Which of 10 aluminium-doped crystals that contain sulfur reaches a maximum gap near the Fermi level of 2.771 eV, within 0.080 eV? We answer by computing candidates in turn with r2SCAN in VASP 6.6.1.

Known values of the distance to the site's neighbours, from earlier calculations, are listed for each candidate in the table.

```
candidate	crystal structure	defect	mean distance to neighbours (Å)
Zn2BeCd3S6	P3m1	Al-doped, cell of 36 atoms	2.2733
SnS2	I-42d	Al-doped, cell of 30 atoms	2.2547
Cd4Te2SeS	R3m	Al-doped, cell of 32 atoms	2.5262
MgCdS2	R-3m	Al-doped, cell of 28 atoms	2.5180
ZnGa2S4	I-4	Al-doped, cell of 35 atoms	2.2753
ZrSnSe2S2	Cc	Al-doped, cell of 24 atoms	2.5267
CdPbTeS	R3m	Al-doped, cell of 28 atoms	2.7880
Cd3HgS4	P-43m	Al-doped, cell of 32 atoms	2.2888
In2S3	R-3c	Al-doped, cell of 30 atoms	2.4688
TiSn3SeS7	Cm	Al-doped, cell of 24 atoms	2.4425
```

Earlier results for aluminium-doped crystals that contain sulfur show that a larger distance to the site's neighbours mostly goes with a smaller maximum gap near the Fermi level. This trend guides the choice of candidates. We start with Al-doped MgCdS2, which gives 1.934 eV. The value lies below the target, so we move to a smaller distance to the site's neighbours. Al-doped ZnGa2S4 has 2.2753 Å and gives 2.783 eV. The target, 2.771 eV, is thus met by this crystal. In total the search took two runs.